**Matching a target longitudinal speed of sound within a set of crystals of space group Cm that contain tin**

Here we search for a longitudinal speed of sound of 5.5 km/s, within 0.1 km/s, among 12 crystals of space group Cm that contain tin. Candidates are calculated one at a time with PET-OMat-S in UPET. The following table gives the known mean atomic mass for each candidate.

```
candidate      mean atomic mass (u)
GeSn3C2                       75.46
Si5Ge6Sn                      57.91
Si9GeSn2                      46.90
Li4Al2Ga4GeSn                 46.00
Si4GeSn2C5                    40.20
Ge3Sn                         84.15
Si4SnC                        40.51
GeSnAsP                       74.31
Si8GeSn3                      54.45
Si5Ge3SnC3                    42.75
Rb2Sn4Br5Cl5                  76.41
Ge6SnPbTe8                   111.41
```

Among crystals of space group Cm that contain tin, earlier results show the longitudinal speed of sound mostly falling as the mean atomic mass rises: a higher mean atomic mass usually means a lower longitudinal speed of sound. This guides the search.

The first candidate is Si4GeSn2C5, and its longitudinal speed of sound comes out as 7.6 km/s. That is too high, so the next candidate should have a higher mean atomic mass: GeSnAsP, with 74.31 u. It gives 4.0 km/s. Fitting a straight line through the last two results, the target lies near a mean atomic mass of 60.10 u. So we try Si5Ge6Sn, with a mean atomic mass of 57.91 u, and obtain 5.6 km/s. This lies within the tolerance of the target, so we have found our crystal.